## Selecting one of the crystals of space group I-4m2 that contain selenium by its minimum optical phonon frequency

Goal: a minimum optical phonon frequency of 23.3 cm⁻¹, within 2.0 cm⁻¹. Candidates: 9 crystals of space group I-4m2 that contain selenium. Method: r2SCAN in GPAW, one candidate per run.

The table lists the mean nearest-neighbour distance for each candidate. These values come from earlier calculations.

| candidate | mean nearest-neighbour distance (Å) |
|---|---|
| Zn2HgTe2Se | 2.6036 |
| Cd2HgTe2Se | 2.7563 |
| Hg3Te2Se | 2.7748 |
| ZnCd2SeS2 | 2.4692 |
| Zn3Te2Se | 2.5584 |
| Hg3Se2S | 2.6354 |
| MgScSe2I | 2.6705 |
| Zn3Se2S | 2.3933 |
| Cd3Se2S | 2.6021 |

Among crystals of space group I-4m2 that contain selenium, earlier results link mean nearest-neighbour distance and minimum optical phonon frequency: those with a larger mean nearest-neighbour distance mostly have a lower minimum optical phonon frequency. This helps us pick.

We start with Hg3Te2Se. The result is 15.2 cm⁻¹. Below the target. Next candidate: Cd2HgTe2Se, with a smaller mean nearest-neighbour distance of 2.7563 Å. Result: 24.1 cm⁻¹. The result is within the tolerance of the target. We have found the crystal.